The aim was to find the share of Ta replaced by V at which the formation energy of Ta2O5 (C2/c) came to −2.93 eV/atom, within 0.03 eV/atom. The runs used HSE06 in the unnamed code. Only a fixed set of settings was available for the simulations: 0, 25, 50, 75 and 100 %.

The search began at 50 %, which gave −2.57 eV/atom. That was too high, and a single run could not show which way to go, so a second run followed at 100 %. It gave −2.26 eV/atom. Since the last step had gone the wrong way, a run at 0 %, on the opposite side, followed. It gave −2.93 eV/atom. This result fell within the tolerance, so no further runs were needed. In all, the search took three runs.